**Target shear modulus: a search over crystals that contain copper**

The aim is to find, among 11 crystals that contain copper, one with a shear modulus of 8.3 GPa (tolerance 1.0 GPa). Each candidate is calculated in turn with MACE-MPA-0+D3(BJ) in MACE.

Earlier calculations give the formation energy of each candidate:

| candidate | formation energy (eV/atom) |
|---|---|
| AlGaCu2O4 (C2/m) | -1.84 |
| TlCu7O4 (P2/m) | -0.41 |
| InCuI2Br2 (P2/m) | -0.74 |
| Cu2HgSiTe4 (I-42m) | -0.05 |
| CuAgSe (Cmcm) | -0.02 |
| CuAgCl2 (P4/mmm) | -0.39 |
| LaAlCu2O4 (C2/m) | -2.14 |
| CuInS2 (R-3m) | -0.42 |
| La2YCu3O6 (C2/m) | -2.46 |
| InCuSeS (Cc) | -0.48 |
| Y2ScCu2AgO6 (C2) | -2.44 |

The choice is guided by earlier results for crystals that contain copper: where the formation energy is higher, the shear modulus is mostly lower. For Y2ScCu2AgO6, the first candidate, the result is 33.2 GPa. Since the value is too high, we pick InCuI2Br2 with its higher formation energy (-0.74 eV/atom) and obtain 8.3 GPa. The result is within tolerance, so this is the crystal sought, and the search ends after two runs.